Crystals that contain silver: looking for a suitable band gap

The question was which of 8 crystals that contain silver has a band gap of 0.90 eV, to within 0.05 eV. I calculated the band gap for one candidate at a time with PBE+D3 in Quantum ESPRESSO 7.5. For guidance, the table below gives the known mean atomic mass of each candidate.

| candidate | structure | mean atomic mass (u) |
|---|---|---|
| Cs2InAgBr6 | Fm-3m | 97 |
| AgI | rock salt | 117 |
| CsRbInAgBr6 | F-43m | 92 |
| AgBi2 | P6/mmm | 175 |
| CsKAgSbCl6 | F-43m | 61 |
| AgBr | rock salt | 94 |
| AgCl | rock salt | 72 |
| Cs2AgSbCl6 | Fm-3m | 71 |

Within crystals that contain silver, earlier results point to a smaller band gap for those with a higher mean atomic mass in most cases, so I used that as a guide.

Cs2InAgBr6 was calculated first and gave a band gap of 0.18 eV.

Being below the target, this pointed towards a lower mean atomic mass, so I took CsKAgSbCl6 next, with a mean atomic mass of 61 u, and got 1.29 eV.

A linear estimate based on the last two runs points to a mean atomic mass of about 74 u, so I took AgCl, whose mean atomic mass of 72 u is the nearest remaining. It gave 0.91 eV.

This crystal fits the target, so no further candidates needed checking.